Calculations with PET-OMAD-S in UPET are used to find a biaxial strain in the (010) plane for SiGe (Pmma). At that setting, the volume per atom should equal 20.4 Å³ within 0.1 Å³. Runs are possible at -3, -2, -1 and 0 %, and at no other setting.

A first calculation at 0 % yields 21.2 Å³. So far the result is too high. It is known that stretching a crystal usually gives it more volume. The search therefore moves to -2 %. The value there is 20.7 Å³. A straight line through the two latest results suggests about -3.2 %. Since -3 % is the nearest setting, we run there. It gives 20.4 Å³. This lies within the tolerance of the target, so the search ends.